**Which of the crystals of space group C2/m has the wanted band gap**

The question is which of 14 crystals of space group C2/m has a band gap of 2.52 eV, within 0.20 eV. We calculate the band gap with HSE06@PBE in GPAW 26.7.0, one candidate at a time. We took the structures as relaxed with r2SCAN and then ran the calculations on them. We start with the mean atomic mass, which is known for all of them.

\begin{tabular}{lr}
\hline
candidate & mean atomic mass (u) \\
\hline
Na2LaYO4 & 42 \\
CdBiS2Br & 93 \\
LaLuO3 & 72 \\
LaLuSe3 & 110 \\
Al2O3 & 20 \\
CdPb3Se4 & 131 \\
GaInO3 & 47 \\
NaAu3S2 & 113 \\
SiSn & 73 \\
Pb2SO5 & 66 \\
LaLuS3 & 82 \\
MgZnGeO4 & 32 \\
Cd2Pb3Se5 & 124 \\
TlAu3S2 & 143 \\
\hline
\end{tabular}

So for crystals of space group C2/m, the earlier results suggest a rule: when the mean atomic mass is higher, the band gap is mostly smaller. We use that to pick candidates.

Let's begin with LaLuO3. Its band gap is 5.73 eV. The value is above the target, so we move to TlAu3S2, with its higher mean atomic mass of 143 u. It gives 1.36 eV. Fitting a straight line through the last two results gives a mean atomic mass near 124 u. We pick Cd2Pb3Se5, at 124 u, the nearest one left, and get 0.89 eV. The rule of thumb doesn't hold for Cd2Pb3Se5: the result got further from the target, so other things matter besides the mean atomic mass. Since that's too low, we look for a lower mean atomic mass. For CdBiS2Br the mean atomic mass is 93 u, and the result is 2.56 eV. So this crystal is the match, and the search ends after four runs.